For CdTe (zinc blende), I want to know at which thickness of a film with (110) faces the band gap equals 1.47 eV to within 0.03 eV. I run VASP 6.6.1 with PBE at a series of settings to find out. My runs are restricted to 4.7, 7, 9.4 and 11.7 Å.

I started at 9.4 Å, which gives 1.40 eV.
That is too low, but from one run I cannot yet say which way the setting should change. A second run at 7 Å gives 1.47 eV.
With that, the target of 1.47 eV is met within the tolerance, after two runs in total.